**Screening crystals of space group Cm by effective electron mass**

Using PBEsol+D3(BJ) in SIESTA 5.4.2, I calculate the effective electron mass of 8 crystals of space group Cm one at a time until one gives 0.29 mₑ within 0.04 mₑ. Before these calculations, the structures were relaxed with PBE. For each candidate, the minimum direct gap is available from earlier calculations:

```
candidate   minimum direct gap (eV)
AlGa2In3P6                     0.83
CsAgH4SO5                      3.36
AlGa2In3N6                     0.61
CsCuH4SO5                      2.65
CsKH4SO5                       4.27
Zn2Al3GaO8                     2.23
MgBe3O4                        5.30
In2SiGeO7                      2.06
```

I chose candidates with this in mind: among crystals of space group Cm, earlier results show that the effective electron mass is mostly larger where the minimum direct gap is larger.

1. For AlGa2In3P6, the first candidate, I get 0.10 mₑ.
2. The last result falls short, so I turn to In2SiGeO7, whose minimum direct gap of 2.06 eV is larger. This gives 0.27 mₑ.

This crystal meets the target of 0.29 mₑ, which ends the search.